The question is at which biaxial strain in the (0001) plane the density of WSe2 (P6_3/mmc) reaches 10.4 g/cm³, within 0.1 g/cm³. Calculations with GFN1-xTB in tblite 0.8.0 provide the answer. Only the settings -2.4, -1.2, 0, +1.2 and +2.4 % can be examined, as the runs are restricted to these values.

The first calculation, at 0 %, gives 10.0 g/cm³. It is known that stretching a crystal usually lowers its density. As the result so far was too low, the search continued with -2.4 %, yielding 10.5 g/cm³. That result falls within the tolerance, which brought the search to an end.